We look for the pressure at which CaCN2 (R-3m) has a change in volume per atom of −7.28 %, within 0.30 %, using PBEsol in Quantum ESPRESSO. We can run the calculations at 2, 4, 6 and 8 GPa, and at no other settings.

At 4 GPa, the first result is −5.02 %. The result lies too high. A single run shows no direction, so we add one at 2 GPa, giving −2.68 %. A linear estimate from the last two runs puts the target near 5.9 GPa. We run at 6 GPa, the closest setting available, and get −7.14 %. The result lies within the tolerance, and the search is done after three runs.